Which of 9 crystals that contain fluorine has a band gap of 1.996 eV, to within 0.090 eV? I answer it with r2SCAN+rVV10 in the unnamed plane-wave code, one candidate after another. For the structures, I rely on relaxations done with PBE before the present calculations. Each candidate's mean atomic mass, already known beforehand, is in the table below.

```
candidate  structure  mean atomic mass (u)
SrMnF4        I4/mcm                    36
PdPtF6           R-3                    52
CaMnF4        I4/mcm                    29
NiPtF6           R-3                    46
MgMnF4        P4/mmm                    26
MnZnF4        P4/mmm                    33
FeF2          rutile                    31
MnPtF6           R-3                    46
ZnPtF6           R-3                    47
```

The choice follows a trend from earlier results for crystals that contain fluorine: a higher mean atomic mass mostly comes with a smaller band gap. First comes PdPtF6. Its band gap is 0.000 eV. Too low, so I move to a lower mean atomic mass. MnZnF4 has 33 u and comes out at 1.990 eV. It falls within the tolerance, so this crystal is the one, found after two runs.